Finding the biaxial strain in the (110) plane that gives BaTe (rock salt) a chosen mean nearest-neighbour distance

Our goal is a mean nearest-neighbour distance of 3.4281 Å for BaTe (rock salt), within 0.0040 Å, and the setting we can change is the biaxial strain in the (110) plane. We find it by running PET-OMat-S+D3(BJ) calculations in UPET. Only the following settings are open to us for calculations: -2, -1, 0, +1 and +2 %. Any answer must come from one of these.

Our first calculation is at 0 %, and the result is 3.4975 Å. The value so far is too high. We know that stretching a crystal usually moves its atoms apart, so the next setting should lie on the side this points to. We try -1 %, which gives 3.4626 Å. A linear estimate from the last two runs puts the target at about -2.0 %. The nearest setting we can use is -2 %, which gives 3.4277 Å. This is within the tolerance, so we stop. In total the search needed three runs.